Among 13 crystals of space group Cm, one is sought whose volume per atom lies within 0.50 Å³ of 14.00 Å³. The volume per atom is obtained candidate by candidate from r2SCAN calculations in the unnamed plane-wave code. The following table gives the known mean atomic mass of every candidate.

```
candidate     mean atomic mass (u)
LuY3O6                          54
AlGa3AsPN2                      46
Al3Ga3Sb2As4                    69
CdCu2SiSeS3                     55
Ti3NbSi8                        38
Si7Ge3SnC5                      37
Ti2SnPb3O9                      65
AlGa2InSbAs3                    78
AlGa2InO6                       38
HfTiV2Si8                       46
GaInO3                          47
AlGa2In3P6                      58
Zn5HgSe2S4                      68
```

The choice is guided by earlier results for crystals of space group Cm, in which a higher mean atomic mass is mostly accompanied by a larger volume per atom. The first calculation, for CdCu2SiSeS3, yields 19.86 Å³. With the result above the target, Ti3NbSi8 follows, having a mean atomic mass of 38 u, which is lower. Its result is 14.34 Å³. As the value meets the target of 14.00 Å³ within the tolerance, the search ends with this crystal.